Question: which biaxial strain in the (001) plane gives Ta2VC3 (Immm) a density of 11.42 g/cm³, within 0.04 g/cm³? It is answered by runs with r2SCAN in VASP. At settings other than -2.4, -1.2, 0, +1.2 and +2.4 %, no runs are possible.

Starting at 0 %, the result is 11.80 g/cm³.

Here the value is too high. It is known that stretching a crystal usually lowers its density, so +2.4 % is chosen next. The run gives 11.41 g/cm³.

This is within the tolerance, so the search ends here.